The question was which of 13 crystals that contain yttrium comes to an effective hole mass of 1.05 mₑ, within 0.03 mₑ. I calculated the effective hole mass one candidate at a time with r2SCAN in the unnamed plane-wave code.

The table below lists the band gap of each candidate, taken from earlier calculations.

| candidate | structure | band gap (eV) |
|---|---|---|
| Y2AlGaO6 | R3 | 5.738 |
| GdYSc2O6 | Pmn2_1 | 4.604 |
| YScAl2O6 | Imm2 | 4.363 |
| Y4Cu4Se3SO4 | I4mm | 1.815 |
| YSc3GaN5 | R3m | 0.705 |
| Y3ScAl4In4N12 | P3m1 | 1.972 |
| YScInN3 | I4mm | 1.059 |
| Y3BiSe2O4 | Amm2 | 2.176 |
| Y2Sc5GaN8 | P4/mmm | 0.565 |
| YGa2N3 | Cmcm | 1.200 |
| Y2BeAs2Te | P-6m2 | 1.221 |
| YScNb2O8 | P2 | 4.046 |
| Y3Sc4N7 | C2/m | 0.447 |

Earlier results for crystals that contain yttrium show that those with a larger band gap mostly have a larger effective hole mass, and I used this to guide the choice.

I started with YSc3GaN5, whose effective hole mass came out at 0.58 mₑ. That is too low, so next I took a crystal with a larger band gap: Y3ScAl4In4N12, whose band gap is 1.972 eV. It gave 0.73 mₑ. On a straight line through the previous two points the target falls at a band gap of about 4.675 eV. Taking the nearest candidate left, GdYSc2O6 (4.604 eV), gave 1.03 mₑ. This is therefore the crystal the search was meant to find, reached after three runs.